Question: which of 12 crystals of space group P3m1 has a minimum direct gap of 0.53 eV, within 0.05 eV? The minimum direct gap is calculated for one candidate at a time with PBEsol+D3(BJ) in GPAW 26.7.0. Structures used here had been relaxed beforehand with PBE.

For guidance, the table gives the already known mean atomic mass of every candidate.

| candidate | mean atomic mass (u) |
|---|---|
| LiCuCl2 | 35.3 |
| ZnHgS2 | 82.5 |
| MgZnSeS | 50.2 |
| Si7SnC8 | 25.7 |
| MgZn2CdS4 | 49.5 |
| Zn5CdSe2S4 | 60.5 |
| Mg3Cd3Te5Se | 93.9 |
| MgCdSeS | 61.9 |
| AlGa2AsP2 | 50.5 |
| ZnCdSeS | 72.2 |
| Cd3Pb3Te4Se2 | 135.6 |
| GaIn2P3 | 65.4 |

Earlier results for crystals of space group P3m1 show that those with a higher mean atomic mass mostly have a smaller minimum direct gap. This guides the choice of candidates.

The first candidate is Si7SnC8, and its minimum direct gap comes out as 2.17 eV. The value is above target. A higher mean atomic mass should help, so Cd3Pb3Te4Se2 (mean atomic mass 135.6 u) was run next and gives 0.54 eV. The crystal meets the requirement, so no further candidates are checked. Total: two runs.